Search over pressure for a set volume per atom in BeSe (zinc blende)

The question is at what pressure the volume per atom of BeSe (zinc blende) reaches 16.431 Å³, to within 0.100 Å³. It is answered by calculations with r2SCAN in VASP 6.6.1. Worth bearing in mind that runs are limited to 0, 4, 8 and 12 GPa.

The first run, at 0 GPa, gives 17.240 Å³.

8 GPa was chosen next because pressure lowers the volume per atom and the last value was too high. It comes out at 15.835 Å³.

The last two runs, joined by a straight line, point to roughly 4.6 GPa. Running at 4 GPa, the nearest available, gives 16.469 Å³.

Inside the tolerance, so no further runs are needed. Three runs in all.